The goal is the share of O replaced by Se at which SrO (rock salt) has a band gap of 3.187 eV, to within 0.050 eV. Each run uses HSE06@PBE in GPAW 26.7.0. All crystal structures had been relaxed with PBEsol before these calculations. The available settings are 0, 25, 50, 75 and 100 %. No others can be computed.

We start at 100 % and get 3.082 eV.

The result is too low, and the first run sat at the edge of the range. So only one direction is left. Running 75 % gives 3.307 eV. Result of the search: no setting fits. 3.187 eV sits between the values for the neighbours 75 % and 100 %, and both are too far off. The nearer is 100 %, at 3.082 eV. Joining the two results by a straight line gives about 88 %.